In this exercise we ask at which biaxial strain in the (001) plane the mean nearest-neighbour distance of Fe2Co2NiPt (P4mm) reaches 2.4759 Å, within 0.0020 Å. We answer it with PBE calculations in VASP 6.6.1. For this exercise, a calculation can be done at 0, +1.2, +2.4 and +3.6 %, but not in between or beyond these values.

The first run, at 0 %, gives 2.4563 Å. So far the result is too low. Here it helps that stretching a crystal usually moves its atoms apart. Following that, we move to +1.2 %, which gives 2.4632 Å. A straight line through the last two runs reaches the target at about +3.4 %. The nearest available setting is +3.6 %, and it gives 2.4818 Å. The last two runs define a straight line that meets the target at around +2.8 %. At +2.4 %, the closest setting, we get 2.4716 Å. No setting meets the target. The neighbouring settings +2.4 % and +3.6 % give results on either side of 2.4759 Å, yet both miss the tolerance. Of the two, +2.4 % comes closest with 2.4716 Å. Drawing a straight line between them, we would expect the target at about +2.9 %.